The search covers 13 crystals of space group Pmm2 that contain hafnium and seeks a shear modulus of 14.00 GPa, within 3.00 GPa. Each step is one SevenNet-0 calculation in SevenNet.

Earlier calculations give the mean nearest-neighbour distance of each candidate:

| candidate | mean nearest-neighbour distance (Å) |
|---|---|
| KLaHf2O6 | 2.19 |
| HfMoN2 | 2.21 |
| BaHf2SnO6 | 2.17 |
| YZrHf2 | 3.20 |
| ZrHf3Se8 | 2.73 |
| MgHf2Nb | 2.99 |
| BaCaHf2O6 | 2.17 |
| Hf3NbO8 | 2.05 |
| BaSrHfTiO6 | 2.13 |
| MgHf2Ti | 3.03 |
| MgZrHf2 | 3.10 |
| HfTiW2Si4 | 2.59 |
| BaHf2PbO6 | 2.20 |

Guide: among crystals of space group Pmm2 that contain hafnium, earlier results link a larger mean nearest-neighbour distance with a lower shear modulus in most cases.

Starting with BaCaHf2O6, the calculation gives 75.15 GPa. Since the value is too high, the next candidate has a larger mean nearest-neighbour distance: MgHf2Nb, with 2.99 Å. Result: 17.72 GPa. A linear estimate puts the target at a mean nearest-neighbour distance of about 3.04 Å. MgHf2Ti, at 3.03 Å, is the nearest remaining candidate and gives 19.34 GPa. Here the rule of thumb fails: MgHf2Ti moved the result away from the target. Mean nearest-neighbour distance is not the whole story. The search goes on. Since the value is too high, the next candidate has a larger mean nearest-neighbour distance: MgZrHf2, with 3.10 Å. Result: 15.68 GPa. That is the crystal we were looking for, found after four runs.